**Control of the density of InAs (zinc blende) by way of the share of As replaced by Bi**

For InAs (zinc blende), the density is to be brought to 5.522 g/cm³, within 0.070 g/cm³, by varying the share of As replaced by Bi. Calculations with r2SCAN in the unnamed code supply the values. No setting other than 0, 25, 50, 75 and 100 % is available for a run.

At 50 %, the starting point, the result is 6.409 g/cm³. This is too high, and one run does not show which direction to take. A second run at 75 % gives 6.726 g/cm³. Since the value moved away from the target, the direction is reversed. At 25 % the result is 6.012 g/cm³. Since the last change fell short of the target, the search goes further, to 0 %. It yields 5.527 g/cm³. The target was 5.522 g/cm³. This result is within the tolerance, so no further run is needed.